At which share of N replaced by C does HfN (rock salt) reach a mean nearest-neighbour distance of 2.247 Å, within 0.003 Å? This is answered with LDA calculations in VASP. Only the settings 0, 25, 50, 75 and 100 % are available for calculation.

Starting at 75 %, the result is 2.275 Å. This is above the target. Since one run gives no direction, a second is made at 50 %. The result is 2.260 Å.

Drawing a straight line through the last two runs gives about 28 %. At 25 %, the nearest available setting, the result is 2.246 Å. This is within the tolerance. The search is complete.

The runs described above are summarized below in the order in which they were performed.

| share replaced (%) | mean nearest-neighbour distance (Å) |
|---|---|
| 75 | 2.275 |
| 50 | 2.260 |
| 25 | 2.246 |